### Setting biaxial strain in the (001) plane for a target density in BaSrZrTiO6 (Pmm2)

Which biaxial strain in the (001) plane gives BaSrZrTiO6 (Pmm2) a density of 5.382 g/cm³? The tolerance is 0.020 g/cm³. Runs with r2SCAN in VASP settle this. The permitted settings are 0, +1.5, +3 and +4.5 %. Runs at other settings are not possible.

Run one is at 0 %. It gives 5.598 g/cm³. It is known that stretching a crystal usually lowers its density. The value reached so far is too high. The next run therefore uses +3 %. Its result is 5.386 g/cm³. The tolerance is met. The search is complete after two runs.